Screening crystals of three elements by band gap

Which of 8 crystals of three elements has a band gap of 2.21 eV, within 0.10 eV? The band gap is calculated for one candidate at a time, with LDA (VWN) in FLEUR MaX-R8.1. Structure relaxation was done separately, with PBEsol.

The table lists the known mean atomic mass of each candidate:

| candidate | structure | mean atomic mass (u) |
|---|---|---|
| Al2GaN3 | P3m1 | 27.62 |
| CsPbBr3 | cubic perovskite | 115.96 |
| TiTaCu2 | Pmmm | 88.98 |
| W3Mo2Si10 | C2/m | 68.28 |
| NaNbO3 | R3m | 32.78 |
| Nb4P2O | P-6m2 | 64.22 |
| GaBN2 | R3m | 27.14 |
| K4SeS | R-3m | 44.57 |

For crystals of three elements, earlier results help. When the mean atomic mass is higher, the band gap is mostly smaller. The choice follows this trend. Candidate one is GaBN2. Its calculated band gap is 2.80 eV. Above target, so the search turns to a higher mean atomic mass. K4SeS has 44.57 u and gives 1.99 eV. The linear estimate is a mean atomic mass of about 39.84 u. Nearest among the rest is NaNbO3, with 32.78 u. Its result is 2.22 eV. Close enough. This is the crystal with a result near 2.21 eV, and no more candidates are needed.